# Finding the biaxial strain in the (001) plane that gives NbN (I4_1md) a chosen mean nearest-neighbour distance

The task here is to find the biaxial strain in the (001) plane at which the mean nearest-neighbour distance of NbN (I4_1md) comes to 2.1860 Å, within 0.0020 Å. We answer it by calculation with PET-OMAD-S in UPET 0.3.1. For this question the available settings are -2.25, -1.5, -0.75 and 0 %, and the answer must be drawn from among them.

A first calculation at -2.25 % yields 2.1794 Å. The value so far is too low. Since stretching a crystal usually moves its atoms apart, the next setting lies on the side that corrects this, and it is -1.5 %. It gives 2.1899 Å. Here the search finds no suitable setting. The target of 2.1860 Å falls between the results for -2.25 % and -1.5 %, yet both miss it by more than the tolerance. The best available choice is -1.5 %, with 2.1899 Å. Linear interpolation between the two results suggests the target would be met at about -1.78 %.